### Finding the biaxial strain in the (001) plane at which Na4LiF5 (I4/mmm) reaches a target strain normal to the plane

To locate the biaxial strain in the (001) plane at which Na4LiF5 (I4/mmm) attains a strain normal to the plane of -0.500 % within 0.100 %, we performed PBE calculations in the unnamed plane-wave code at several settings. Runs are available at -2, -1, +1 and +2 % and at no other setting.

The first run, at -1 %, gives 0.541 %. As the current result is too high and a crystal that is stretched in a plane usually gets thinner across it, the search continues on the side this indicates, with +1 %. That run gives -0.515 %. The target of -0.500 % is thus met within the tolerance, which concludes the search. If the runs are interpolated, the setting at which the value is exactly -0.500 % comes to about +0.97 %.